### Which strain along [001] under uniaxial stress gives ZrHfPb2O6 (Pmm2) the volume per atom we want?

At which strain along [001] under uniaxial stress does the volume per atom of ZrHfPb2O6 (Pmm2) reach 14.817 Å³, within 0.010 Å³? I answer this with PBE calculations in VASP 6.6.1. You can choose among -1.6, -0.8, 0, +0.8 and +1.6 %, since these are the settings at which runs can be done.

My first run, at 0 %, gives 14.736 Å³. The current result is too low. I use the fact that stretching a crystal usually gives it more volume to choose the side, and run +0.8 %. The result is 14.788 Å³. I fit a straight line to the last two runs and read off about +1.25 %. The run at +1.6 %, the nearest available setting, gives 14.840 Å³. Neither +0.8 % nor +1.6 % gives a result within the tolerance, although they are neighbours and 14.817 Å³ lies between their results. There is no setting in between to try. The closest is +1.6 %, at 14.840 Å³, and a straight line between the two results suggests about +1.25 %.